# Finding the pressure that gives WSi2 (I4/mmm) a set lattice parameter c

Question: at which pressure does the lattice parameter c of WSi2 (I4/mmm) reach 7.730 Å, within 0.006 Å? Answered with r2SCAN calculations in GPAW. The available settings are 0, 5, 10 and 15 GPa, and no runs can be made at other values.

The first run, at 0 GPa, gives 7.816 Å. The last result is too high, and pressure usually shortens the lattice parameters. The next run therefore uses 5 GPa and gives 7.770 Å. The last two points put the target near 9.3 GPa on a straight line. Run at 10 GPa, the nearest available, gives 7.729 Å. That is near enough to 7.730 Å, so the search ends after three runs.